What strain along [0001] under uniaxial stress brings the density of FeSbO3 (R3m) to 5.53 g/cm³? We accept anything within 0.01 g/cm³ and find it with PBE calculations in VASP 6.6.1. Keep in mind that runs are possible only at -1.5, -0.75, 0, +0.75 and +1.5 %, and at no other setting.

At +1.5 %, our first calculation comes out at 5.49 g/cm³. The value so far is too low. We know that stretching a crystal usually lowers its density, so the next setting should be on the side this points to. That is 0 %, and it gives 5.56 g/cm³. A straight line through the last two runs reaches the target at about +0.64 %. The nearest setting we can use is +0.75 %, and it gives 5.53 g/cm³. This is close enough to 5.53 g/cm³, and we can stop after three runs.

To keep track, this is the full list of runs, in the order they were done.

| strain (%) | density (g/cm³) |
|---|---|
| 1.5 | 5.49 |
| 0 | 5.56 |
| 0.75 | 5.53 |